Sought: the biaxial strain in the (0001) plane that gives Ca3Ag3As2P (P-6) a volume per atom of 19.477 Å³, within 0.060 Å³. All runs were made with PBEsol in the unnamed code. No settings other than -2.4, -1.2, 0, +1.2 and +2.4 % were considered in the calculations.

First, a run at −1.2 % is performed, giving 19.794 Å³.

The next run used −2.4 %, which gave 19.493 Å³. This setting was chosen on the side indicated by physics, since stretching a crystal usually gives it more volume and the preceding value was too high. The target 19.477 Å³ is thereby reached within the tolerance, and no further runs were made.